The aim is to find the pressure at which SnS2 (CdI2 type) has a basal-plane phonon-limited electron mobility at 300 K of 89 cm²/(V s), to within 5 cm²/(V s). Calculations were carried out with PBE+D3(BJ) in Quantum ESPRESSO. Mobilities combine HSE06 bands (VASP) with GGA electron–phonon couplings (Quantum ESPRESSO). The setting may take the values 0, 1.5, 3, 4.5 and 6 GPa and no others.

The first run, at 0 GPa, gives 79 cm²/(V s). The value from the first run, taken at an end of the range, was too low. Since the search cannot go further in that direction, it proceeds to 3 GPa, where the value is 127 cm²/(V s). The target lies between the results at 0 GPa and 3 GPa, so the next run is at 1.5 GPa, which gives 105 cm²/(V s). The search ends without a setting that satisfies the tolerance. The target, 89 cm²/(V s), falls between the results for the adjacent settings 0 GPa and 1.5 GPa. Of these, 0 GPa comes closest, giving 79 cm²/(V s). Interpolating linearly, the target would be reached at approximately 0.6 GPa.